Finding which of the 9 crystals of 5 elements has a minimum direct gap of 1.0 eV, within 0.2 eV, meant calculating the candidates one after the other, which I did with r2SCAN0 in VASP 6.6.1. Before these calculations, the structures were relaxed with r2SCAN. For every candidate the mean atomic mass was already available, as the table below shows.

```
candidate	mean atomic mass (u)
Cu2HgSnSeS3 (Cm)	78
Cd2Ag4GeSnS8 (Pm)	69
LuYScAlO6 (R3)	43
LaLuScAlO6 (R3)	48
LuScAlInO6 (R3)	46
BaNaTiBiO6 (F-43m)	51
ZnCu2SnSe3S (P1)	73
CuAgHgSnTe4 (I-4)	125
HfCu2HgSeS3 (Cm)	85
```

The choice was guided by earlier results for crystals of 5 elements, where those with a higher mean atomic mass mostly have a smaller minimum direct gap.

The first candidate was BaNaTiBiO6, with a minimum direct gap of 3.2 eV.

To bring the value down, the next candidate needed a higher mean atomic mass, so I took ZnCu2SnSe3S (73 u), which gave 1.8 eV.

A linear estimate from the last two results gives a mean atomic mass of roughly 86 u, so I took HfCu2HgSeS3, the nearest of those left at 85 u, and got 2.5 eV.

HfCu2HgSeS3 did not behave as the rule of thumb suggested and moved the result away from the target. Evidently the mean atomic mass is not the whole story, and I kept going. Being too high, the result pointed to a crystal with a higher mean atomic mass. That was CuAgHgSnTe4, at 125 u, with a result of 1.0 eV.

That makes this crystal the one being looked for, and the search stops here.